Screening crystals of space group P3m1 that contain nitrogen for a chosen electronic permittivity

Our goal is to find, among 13 crystals of space group P3m1 that contain nitrogen, a crystal with an electronic permittivity of 6.0, to within 0.2. The electronic permittivity is calculated with PBE in VASP, one candidate at a time. The table below lists the band gap for each candidate, taken from earlier calculations.

| candidate | band gap (eV) |
|---|---|
| MgSiN2 | 1.456 |
| YScInN3 | 1.192 |
| GaAl3N4 | 3.181 |
| ScAl2InN4 | 1.597 |
| Al3InN4 | 1.325 |
| ScBN2 | 2.072 |
| AlBPN | 1.302 |
| Al3BN4 | 4.196 |
| YScGaN3 | 0.849 |
| Ga3AlN4 | 2.143 |
| YScN2 | 1.359 |
| ScAlGa2N4 | 2.354 |
| AlGaB2N4 | 3.548 |

For crystals of space group P3m1 that contain nitrogen, earlier results suggest that a larger band gap mostly goes with a lower electronic permittivity. That tells us which candidate to try.

The first candidate is YScGaN3, which gives 9.7.

The result exceeds the target, so a larger band gap is needed. GaAl3N4 has 3.181 eV and gives 4.8.

If we draw a straight line through the last two points, the target sits near a band gap of 2.610 eV. The nearest remaining candidate is ScAlGa2N4, at 2.354 eV, which gives 6.0.

That settles it: this is the crystal we were looking for, found after three runs.